The task is to find, among 11 crystals of two elements, one with a density of 7.2 g/cm³ within 0.2 g/cm³. Candidates are calculated one by one with LDA in CP2K. The mean atomic mass of each candidate is already known:

\begin{tabular}{lr}
\hline
candidate & mean atomic mass (u) \\
\hline
TlF (rock salt) & 111.7 \\
MnZn3 (P4/mmm) & 62.8 \\
SiC (Iba2) & 20.0 \\
Ga5Hg (P-6m2) & 91.5 \\
LaN (rock salt) & 76.5 \\
InN (rock salt) & 64.4 \\
InSb (Immm) & 118.3 \\
CuS (P6\_3mc) & 47.8 \\
TiAs (rock salt) & 61.4 \\
BP (rock salt) & 20.9 \\
GaP (wurtzite) & 50.3 \\
\hline
\end{tabular}

For crystals of two elements, earlier results link a higher mean atomic mass to a higher density in most cases. The choice of the next candidate follows this trend.

The calculation for BP comes first and yields 3.6 g/cm³. The result is too low. A crystal with a higher mean atomic mass follows, LaN at 76.5 u, and gives 7.1 g/cm³. Its result meets the target of 7.2 g/cm³ within the tolerance, and the search among the crystals ends.